We want the share of Ni replaced by Cu that brings the lattice parameter b of Co3Ni5 (P2/m) to 3.57 Å, allowing 0.01 Å either way. Calculations with SevenNet-l3i5 in SevenNet 0.13.0 settle this. The workflow supports runs at 0, 20, 60, 80 and 100 % and at no other settings.

At 20 %, the first run gives 3.51 Å.
That is too low, and one run does not tell us which way to go, so we try a second run at 80 %. It gives 3.57 Å.
This meets the target of 3.57 Å within the tolerance, so no further runs are needed.